The target is a lattice parameter a of 6.1739 Å for ScNiSb (half-Heusler), within 0.0100 Å. The setting to vary is the share of Ni replaced by Pd. Each run uses PBEsol in VASP 6.6.1. The available settings are 0, 25, 50, 75 and 100 %, and no others.

We begin at 75 % and get 6.2341 Å.

The value is above the target. The direction is not yet known. A second run at 50 % gives 6.1710 Å.

This is within the tolerance. The search ends.

Between the runs, the value would be exactly 6.1739 Å at about 51.1 %.